To find the strain along [0001] under uniaxial stress that brings the density of ReB2 (P6_3/mmc) to 12.78 g/cm³, within a tolerance of 0.01 g/cm³, a sequence of PBEsol calculations was run with VASP. It should be kept in mind that the available settings are limited to -1, -0.5, 0, +0.5 and +1 %.

The search begins at 0 %, where the result is 12.74 g/cm³.

The result so far was too low, and since stretching a crystal usually lowers its density, the next run used -1 %, which gave 12.82 g/cm³.

Linear estimation from the two most recent results places the target near -0.50 %. The closest setting on offer is -0.5 %, where the result is 12.78 g/cm³.

As this result falls within the tolerance around the target of 12.78 g/cm³, the search stopped at this point.

For reference, the table below lists every run discussed so far, arranged in the sequence in which it was performed.

```
strain (%)  density (g/cm³)
0                     12.74
-1                    12.82
-0.5                  12.78
```